Choosing the pressure for a set mean nearest-neighbour distance in ZnCdTe2 (P-4m2)

At which pressure does the mean nearest-neighbour distance of ZnCdTe2 (P-4m2) reach 2.6471 Å, within 0.0040 Å? Calculations with PBEsol in SIESTA answer this. Runs are possible only at 0, 1.5, 3 and 4.5 GPa.

A first calculation at 0 GPa yields 2.7107 Å.

So far the value is too high. It is known that pressure usually brings the atoms closer together. This points to 3 GPa as the next setting. The result is 2.6547 Å.

The result is still short of the target, though it moved the right way. The next run, at 4.5 GPa, gives 2.6334 Å.

The results for 3 GPa and 4.5 GPa lie on either side of 2.6471 Å. These are neighbouring settings. Neither falls within the tolerance. The closer result comes from 3 GPa: 2.6547 Å. A straight line between them would reach 2.6471 Å near 3.5 GPa.